## Search for the strain along [111] under uniaxial stress that gives CdTe (zinc blende) a target density

The search concerns CdTe (zinc blende): which strain along [111] under uniaxial stress gives a density of 5.88 g/cm³, within 0.01 g/cm³? It is carried out with PET-OMAD-S in UPET. Runs are restricted to the settings -2.4, -1.2, 0, +1.2 and +2.4 %.

At 0 %, the first result is 5.82 g/cm³. The value so far is too low. Since stretching a crystal usually lowers its density, -1.2 % was run next. It gave 5.85 g/cm³. A straight line through the last two runs reaches the target at about -2.4 %. The nearest available setting, -2.4 %, gives 5.88 g/cm³. This is within the tolerance of the target, and the search ends.